# BaClF (P4/nmm): pressure required for a target minimum direct gap

At which pressure does the minimum direct gap of BaClF (P4/nmm) come to 5.330 eV, within 0.009 eV? This is determined with PBE in CP2K. Calculations are available only at 0, 1.5, 3 and 4.5 GPa.

Starting at 0 GPa, the result is 5.439 eV. The first run used an extreme setting and gave a value above the target, so only settings on one side remain. The next is 1.5 GPa, which gives 5.401 eV. From a straight line through the last two results, the target lies at about 4.3 GPa. We run at 4.5 GPa, the nearest setting available, and obtain 5.311 eV. The target lies between the results at 1.5 GPa and 4.5 GPa, so the next run is at 3 GPa, between them. It gives 5.358 eV. The target of 5.330 eV falls between the results for 3 GPa and 4.5 GPa, two adjacent settings, and no available setting reaches it within tolerance. The closest run is 4.5 GPa, giving 5.311 eV. Straight-line interpolation puts the target at roughly 3.9 GPa.